**Finding the biaxial strain in the (001) plane at which Cs2GePbI6 (Fm-3m) reaches a chosen band gap**

For Cs2GePbI6 (Fm-3m), the question is what biaxial strain in the (001) plane gives a band gap of 0.800 eV, within 0.004 eV. Runs at different settings were calculated in VASP with PBEsol. No settings other than 0, +1, +2 and +3 % can be used in the calculations.

The first run, at 0 %, gives 0.740 eV. Since the first result was too low and it came from the setting at the very end of the range, the search had to move in the only direction left. This led to +2 %, which gave 0.799 eV. This is within the tolerance of the target, so the search ends here.